Which of these 10 films that contain nitrogen has a work function of 2.446 eV, give or take 0.080 eV? We go through them one by one, computing the work function with PBE in VASP. The earlier calculations give us the mean nearest-neighbour distance of every candidate, as the table shows:

| candidate | crystal structure | film | mean nearest-neighbour distance (Å) |
|---|---|---|---|
| AlFe2N3(110) | – | 9 Å, Al at the surface | 1.800 |
| NaYZnN2(100) | I4mm | 5.3 Å | 2.006 |
| YSc2Al2N5(100) | C2/m | 4.6 Å | 1.915 |
| Zr2HfCN2(010) | Immm | 4.6 Å | 2.217 |
| TiNbCN(11-20) | R3m | 9.3 Å | 2.088 |
| HfTiVN3(010) | Imm2 | 8.7 Å | 2.091 |
| HfN(001) | rock salt | 20.4 Å | 2.230 |
| ZrTiN(010) | Cmmm | 3.8 Å | 2.115 |
| TiN(001) | rock salt | 6.4 Å | 2.061 |
| EuSnN2(11-20) | P3m1 | 3.8 Å | 2.101 |

For films that contain nitrogen, earlier results show that the mean nearest-neighbour distance and the work function mostly move in opposite directions, with a larger mean nearest-neighbour distance going along with a smaller work function, and that guides the search. The first calculation is for YSc2Al2N5(100), and the result is 4.929 eV. The value lies above the target. A crystal with a larger mean nearest-neighbour distance should help, so HfN(001) (2.230 Å) is next, giving 2.234 eV. Following a straight line through the last two results lands at a mean nearest-neighbour distance near 2.205 Å. Zr2HfCN2(010), at 2.217 Å, is the nearest remaining match, and it gives 2.490 eV. That settles it: this crystal is the one we were looking for.